**Tuning the product of resistivity and mean free path of TaAl3 (I4/mmm) by biaxial strain in the (110) plane**

This search aimed to find the biaxial strain in the (110) plane that brings the product of resistivity and mean free path of TaAl3 (I4/mmm) to 53.7 ×10⁻¹⁶ Ω m², within 0.1 ×10⁻¹⁶ Ω m². All runs used PBEsol in VASP 6.6.1. Runs were only possible at -3.6, -2.4, -1.2 and 0 %.

The first run, at −2.4 %, gave 53.9 ×10⁻¹⁶ Ω m². Because the value was too high and one run gave no direction, we made a second run at 0 %. It came out at 49.6 ×10⁻¹⁶ Ω m². Since the target fell between the values at −2.4 % and 0 %, we tried −1.2 %, which lies between them, and got 53.6 ×10⁻¹⁶ Ω m². This was close enough to 53.7 ×10⁻¹⁶ Ω m², which ended the search after three runs. Interpolating between the runs put the exact value of 53.7 ×10⁻¹⁶ Ω m² at about −1.60 %.